Finding the strain along a shortest lattice vector under uniaxial stress for a target minimum direct gap in WMoS4 (single layer)

We look for the strain along a shortest lattice vector under uniaxial stress that brings the minimum direct gap of WMoS4 (single layer) to 1.830 eV (tolerance 0.004 eV), calculating with AM05 in Quantum ESPRESSO. The geometries used here were relaxed with PBEsol in a separate step. Settings available for runs: -2, -1, 0, +1 and +2 %. Intermediate values are not covered.

The search begins at 0 %, with a result of 1.822 eV. Too low, but one run alone gives no direction. A second run at +1 % gives 1.782 eV.

That moved away from the target. We turn around and run at -1 %, which gives 1.843 eV. The search ends without a match. The target of 1.830 eV falls between the results of the neighbouring settings -1 % and 0 %, and both miss it by more than the tolerance. 0 % comes closest, at 1.822 eV. Linear interpolation puts the target near -0.4 %.